Target: a band gap of 2.24 eV (within 0.01 eV) for AlGa2N3 (P3m1). The biaxial strain in the (0001) plane is varied and each setting is calculated with PBEsol in VASP 6.6.1. The answer is limited to the computed settings, which are -2, -1, 0, +1 and +2 %.

Starting at -2 %, the run gives 2.44 eV. A value above the target at the end of the range leaves only one direction open. The run with 0 % comes next and gives 2.40 eV. The change was in the right direction but too small. A run further on, at +2 %, gives 2.24 eV. This is within the tolerance of the target, and the search ends after three runs.

The table that follows lists each run described above, in order.

| strain (%) | band gap (eV) |
|---|---|
| -2 | 2.44 |
| 0 | 2.40 |
| 2 | 2.24 |